Finding the biaxial strain in the (0001) plane that gives ZrMoN2 (R-3m) its target strain normal to the plane

The question for ZrMoN2 (R-3m) is at which biaxial strain in the (0001) plane its strain normal to the plane reaches -1.14 %, within 0.10 %. We answer it with PET-MAD-S 1.6 calculations in UPET. For this study, runs are limited to -1.5, -0.75, +0.75 and +1.5 %, with nothing in between.

First up is -1.5 %, giving 1.87 %.

So far the result is too high. We know that a crystal that is stretched in a plane usually gets thinner across it, so that points to +0.75 % as the next setting. It gives -0.80 %.

Still short of the target after a step in the right direction, we continue to +1.5 %, which gives -1.54 %.

Neither +0.75 % nor +1.5 % gets within the tolerance, although the target of -1.14 % lies between their results. The closer of the two is +0.75 % (-0.80 %). Drawing a straight line between them, the target would be reached at roughly +1.09 %.

The table below lists every run from this memo in the order it was carried out.

```
strain (%)  normal strain (%)
-1.5                     1.87
0.75                    -0.80
1.5                     -1.54
```